The question here is which biaxial strain in its plane gives Pt2SnSe6 (single layer) an ionisation energy of 5.66 eV, within 0.01 eV. It is answered by a series of PBE calculations in CP2K. Calculations are available only at the settings 0, +0.5, +1 and +2 %.

Starting at +0.5 %, the calculation produces 5.63 eV. Since the result is too low and its dependence on the setting is not yet known, a second calculation is made at +1 %, giving 5.66 eV. This is close enough to the target of 5.66 eV, and the search stops.